The search here runs through 12 crystals of space group P3m1 that contain sulfur, looking for a minimum direct gap of 1.09 eV within 0.05 eV. Each candidate is calculated in turn with HSE06@PBE, using GPAW. The structures themselves come from an earlier relaxation with PBE. The table below lists the mean atomic mass of each candidate, known beforehand.

```json
[
  {"candidate": "MgZn2S3", "mean atomic mass (u)": 41.87},
  {"candidate": "Zn4Cd4SeS7", "mean atomic mass (u)": 63.41},
  {"candidate": "Be3HgSeS3", "mean atomic mass (u)": 50.35},
  {"candidate": "RbLiS2", "mean atomic mass (u)": 39.13},
  {"candidate": "Ga2CS", "mean atomic mass (u)": 45.88},
  {"candidate": "Zn3Cd5SeS7", "mean atomic mass (u)": 66.35},
  {"candidate": "Zn3Cd2Hg3S8", "mean atomic mass (u)": 79.95},
  {"candidate": "KLiS2", "mean atomic mass (u)": 27.54},
  {"candidate": "Zn4Hg4SeS7", "mean atomic mass (u)": 85.45},
  {"candidate": "CsLiS2", "mean atomic mass (u)": 50.99},
  {"candidate": "NaLiS2", "mean atomic mass (u)": 23.51},
  {"candidate": "Mg2Hg4SeS5", "mean atomic mass (u)": 90.85}
]
```

Earlier results for crystals of space group P3m1 that contain sulfur show that those with a higher mean atomic mass mostly have a smaller minimum direct gap, which helps guide the choice.

First up is Ga2CS, with a result of 1.89 eV.

Too high, then. Next is Zn3Cd5SeS7, whose mean atomic mass of 66.35 u is higher, and it yields 1.50 eV.

A linear estimate aims at a mean atomic mass of about 87.87 u, and Zn4Hg4SeS7, at 85.45 u, is the nearest candidate remaining. It gives 1.01 eV.

Joining the last two results with a straight line points to a mean atomic mass of roughly 82.33 u. That makes Zn3Cd2Hg3S8, with 79.95 u, the next choice. It returns 1.16 eV.

After four runs, the search ends without a match. Judging by the results so far and the rule that steered the search, the crystal being sought should have a mean atomic mass between 79.95 u and 85.45 u, yet none of the untried candidates falls in that range. The nearest result came from Zn3Cd2Hg3S8, at 1.16 eV.